Selecting one of the crystals of space group R-3m by its elastic constant C33

We looked for a crystal with an elastic constant C33 of 131.97 GPa, within 8.00 GPa, among 9 crystals of space group R-3m. Each candidate was calculated in turn with MACE-MPA-0 in MACE.

Values of the mean nearest-neighbour distance, known for each candidate from earlier work, are given in the table below.

<table>
<tr><th>candidate</th><th>mean nearest-neighbour distance (Å)</th></tr>
<tr><td>NbCrN2</td><td>2.10</td></tr>
<tr><td>Zn4CdNiAu2</td><td>2.61</td></tr>
<tr><td>LiTiO2</td><td>2.09</td></tr>
<tr><td>AgAuPdSn</td><td>2.86</td></tr>
<tr><td>CuScO2</td><td>1.91</td></tr>
<tr><td>Mg4SnO5</td><td>2.17</td></tr>
<tr><td>Si4Ge</td><td>2.37</td></tr>
<tr><td>AuSbTe2</td><td>3.00</td></tr>
<tr><td>Sc2AsO</td><td>2.45</td></tr>
</table>

The selection was guided by earlier results for crystals of space group R-3m, in which the elastic constant C33 was mostly lower where the mean nearest-neighbour distance was larger. Starting with AuSbTe2, the calculation gave 76.61 GPa. The value lay below the target. The next candidate therefore had a smaller mean nearest-neighbour distance: AgAuPdSn, with 2.86 Å, which gave 135.71 GPa. It was thus the crystal that had been looked for, with a result matching the target of 131.97 GPa.